**The strain normal to the plane of Re (hcp) as a function of biaxial strain in the (0001) plane**

The aim was to find the biaxial strain in the (0001) plane at which Re (hcp) has a strain normal to the plane of 0.70 %, to within 0.20 %, using PBEsol calculations in VASP. The available runs are restricted to -2.4, -1.2, +1.2 and +2.4 %, and intermediate settings were not computed.

The search began at +1.2 %, where the value is -0.90 %. Given that a crystal that is stretched in a plane usually gets thinner across it, a value that is too low points toward -1.2 %, and the run there gave 0.76 %. The result falls within the tolerance, so no further runs are needed. In total the search took two runs.